Our target is a mean nearest-neighbour distance of 2.495 Å for GaInHgSe4 (Aem2), with a tolerance of 0.001 Å. The setting we vary is the pressure, and each run uses PBEsol in GPAW. Runs are limited to 0, 0.5, 1 and 2 GPa, and no other setting can be chosen.

We start at 2 GPa and obtain 2.483 Å.

So far the result is too low, and pressure usually brings the atoms closer together. The search therefore moves to 0.5 GPa, on the side that corrects this, and obtains 2.495 Å.

The result is within the tolerance, which ends the search.